Finding a crystal with a chosen minimum direct gap among crystals that contain phosphorus

Our search covers 10 crystals that contain phosphorus. The target is a minimum direct gap of 0.37 eV with a tolerance of 0.07 eV. Each step is one calculation with r2SCAN+SOC in the unnamed code.

We start from values found in earlier calculations. The following table gives the formation energy for each candidate.

| candidate | formation energy (eV/atom) |
|---|---|
| Al3SbAsP (P3m1) | −0.487 |
| ZnAlPSe (R3m) | −0.788 |
| GaAlP2 (P3m1) | −0.627 |
| B3SbAsP (P3m1) | 0.026 |
| BaAgP (P6_3/mmc) | −0.889 |
| AlGa3Sb3P (Pmm2) | −0.285 |
| IrGeP (Pmn2_1) | −0.526 |
| Al2InAs2P (P3m1) | −0.556 |
| AlGa3As3P (Pmm2) | −0.517 |
| Si3P4 (P6_3/m) | 0.050 |

A trend from earlier results guides the choice. Among crystals that contain phosphorus, those whose formation energy is higher mostly have a minimum direct gap that is smaller.

First in line is AlGa3As3P. The calculated minimum direct gap is 1.38 eV. That is too high, so next we pick a crystal with a higher formation energy: AlGa3Sb3P, at −0.285 eV/atom. It gives 0.34 eV. That value is near enough to the target, and we stop here with this crystal.